Target in-plane stress of Cd4Te2SeS (Pm) and the biaxial strain in the (001) plane that yields it

This section determines the biaxial strain in the (001) plane that gives Cd4Te2SeS (Pm) an in-plane stress of -1.0 GPa, within 0.2 GPa, from Stillinger-Weber calculations in LAMMPS 22 Jul 2025. The available settings are limited to -2.4, -1.2, +1.2 and +2.4 %.

At -2.4 %, the first calculation yields -2.3 GPa. We know that more stretching needs more tensile stress. As the present value is too low, the search continues with +1.2 % and obtains 1.1 GPa. The last two runs define a straight line that meets the target at about -1.0 %. We therefore calculate at -1.2 %, the nearest option, which gives -1.1 GPa. The search therefore ends after three runs, since the result falls within the tolerance.